For Ti2Si3C5 (R3m), the question is which biaxial strain in the (0001) plane brings the density to 3.51 g/cm³ within 0.02 g/cm³. Calculations with PBE in VASP 6.6.1 were used to find out. Because the available runs cover just -1.5, 0, +1.5 and +3 %, the question can only be answered to the resolution of these settings.

The first run, at +1.5 %, gives 3.38 g/cm³. It is known that stretching a crystal usually lowers its density. As the result up to this point was too low, this pointed towards -1.5 %, which gave 3.54 g/cm³. The target lies between the results at -1.5 % and +1.5 %, so the next run was at 0 %, between the two. It gives 3.45 g/cm³. The search found no setting within the tolerance. The results for -1.5 % and 0 %, which are neighbours, lie on either side of the target of 3.51 g/cm³. Of these, -1.5 % is closer, with 3.54 g/cm³. By linear interpolation, the target would be reached at about -1.0 %.